Which of 10 crystals of space group R-3m has a density of 4.103 g/cm³, within 0.400 g/cm³? The density is calculated with PET-OMat-S in UPET 0.3.1, one candidate at a time. To guide the search, we use the mean atomic mass of each candidate, which is already available:

| candidate | mean atomic mass (u) |
|---|---|
| Zr3Ge3N8 | 43.12 |
| Li3NbFe3O8 | 27.28 |
| InAgS2 | 71.70 |
| CoPd6Pt | 111.57 |
| W3Mo4 | 133.62 |
| ZnSnN2 | 53.03 |
| Al4Pb | 63.03 |
| AuPd | 151.69 |
| SrGaCu2 | 71.11 |
| Sc4C3 | 30.84 |

Among crystals of space group R-3m, a higher mean atomic mass mostly goes with a higher density, according to earlier results. This helps us choose the next candidate.

1. Starting with InAgS2, we find a density of 5.860 g/cm³.
2. We are above the target, so we move to ZnSnN2, with a lower mean atomic mass of 53.03 u. Its result is 7.577 g/cm³.
3. This goes against our rule of thumb: ZnSnN2 lies further from the target. Clearly the mean atomic mass does not decide everything, and the search goes on. We are above the target, so we move to Li3NbFe3O8, with a lower mean atomic mass of 27.28 u. Its result is 4.253 g/cm³.

We have found the crystal we were looking for, which ends the search.